Which of 10 crystals of three elements has an effective hole mass of 0.6 mₑ, within 0.1 mₑ? Candidates are calculated one at a time with PBE in GPAW 26.7.0. The crystal structures had been relaxed beforehand with a different method, PBEsol.

We list the band gap of the candidates in the table below. The values are taken from earlier calculations.

```
candidate         band gap (eV)
Mg4Te3Se (P3m1)           2.057
Cd6SeS5 (Cm)              1.035
Li2SiN2 (I4/mmm)          1.030
Al5As4P (I-4)             1.461
LiAgH2 (R-3m)             0.300
CaBe2P2 (P-3m1)           0.716
ScAlO3 (R3)               4.558
Ga5As3P2 (Imm2)           1.037
CaY2Se4 (spinel)          2.130
MgCd4O5 (I-4)             0.340
```

We rely on a trend found in earlier results for crystals of three elements. A larger band gap there mostly comes with a larger effective hole mass. This trend informs which candidate to try.

For MgCd4O5, the first candidate, the effective hole mass is 0.3 mₑ.

The result is below the target. A larger band gap is chosen next: Ga5As3P2, with 1.037 eV, which gives 0.1 mₑ.

Against expectation, the result for Ga5As3P2 is further from the target. The band gap gives only a rough guide. Since the value is too low, CaY2Se4 is taken next for its larger band gap of 2.130 eV. The result is 0.7 mₑ.

At 0.7 mₑ, CaY2Se4 meets the target of 0.6 mₑ, after three runs.